The question here is at which biaxial strain in the (10-10) plane the density of NiAs (NiAs type) reaches 7.68 g/cm³, within 0.02 g/cm³. We answer it with PET-OMat-S calculations in UPET. The settings we can run are -1.5, 0, +1.5 and +3 %, and those are the only ones available to us.

Starting at 0 %, we get 7.72 g/cm³. Here the physics tells us where to go: stretching a crystal usually lowers its density. Our value is too high, so we step to +3 % and get 7.51 g/cm³. With the target between the results at 0 % and +3 %, the natural next step is +1.5 %, which gives 7.62 g/cm³. We end up with 0 % and +1.5 %, two neighbouring settings whose results bracket 7.68 g/cm³ without either falling within the tolerance. The closer one is 0 %, at 7.72 g/cm³. A straight line between them crosses the target at about +0.6 %.